Screening of crystals of space group I-4m2 that contain oxygen by Debye temperature

Sought: a crystal among 11 crystals of space group I-4m2 that contain oxygen whose Debye temperature is 435 K, within 10 K. The Debye temperature is obtained with r2SCAN in the unnamed code, for one candidate at a time. The mean nearest-neighbour distance of each candidate, known from earlier calculations, is listed in the following table.

| candidate | mean nearest-neighbour distance (Å) |
|---|---|
| LuNbGe2O8 | 1.810 |
| LaNbSiGeO8 | 1.783 |
| Li2ScInO4 | 2.128 |
| TiSnO4 | 1.986 |
| LuNbSi2O8 | 1.710 |
| ZrHfO4 | 2.066 |
| ZrGeO4 | 1.923 |
| Th2SiGeO8 | 1.809 |
| LuNbSiGeO8 | 1.756 |
| LaNbSi2O8 | 1.740 |
| Sc2AsPO8 | 1.701 |

For crystals of space group I-4m2 that contain oxygen, earlier results indicate that the Debye temperature mostly falls as the mean nearest-neighbour distance rises. Candidates were therefore chosen on this basis.

1. The search begins with LuNbSiGeO8, which gives 593 K.
2. With the result too high, TiSnO4 is taken next, as its mean nearest-neighbour distance of 1.986 Å is larger. It gives 460 K.
3. The straight line through the two latest results indicates a mean nearest-neighbour distance of about 2.029 Å. Among those left, ZrHfO4, at 2.066 Å, is nearest. It yields 368 K.

The search was stopped after three runs. A mean nearest-neighbour distance between 1.986 Å and 2.066 Å is expected for the wanted crystal, as inferred from the results collected and from the rule followed in the search. None of the candidates left untried lies in that interval. Of the crystals computed, TiSnO4 came closest, with 460 K.